For AlInAs2 (P-4m2), the biaxial strain in the (001) plane is varied until the volume per atom is within 0.05 Å³ of 26.49 Å³. The runs use PBE in VASP 6.6.1. Only the following settings can be computed: -1, 0, +1 and +2 %.

At 0 %, the first calculation gives 26.35 Å³. So far the result is too low. It is known that stretching a crystal usually gives it more volume. This points to +2 % as the next setting, and it gives 26.84 Å³. The linear estimate from the last two runs is about +0.6 %. The closest setting that can be run is +1 %, and it gives 26.60 Å³. The target of 26.49 Å³ lies between the results for the neighbouring settings 0 % and +1 %. Neither result is within the tolerance, so the search ends without a match. The closest is +1 % at 26.60 Å³, and linear interpolation places the target near +0.6 %.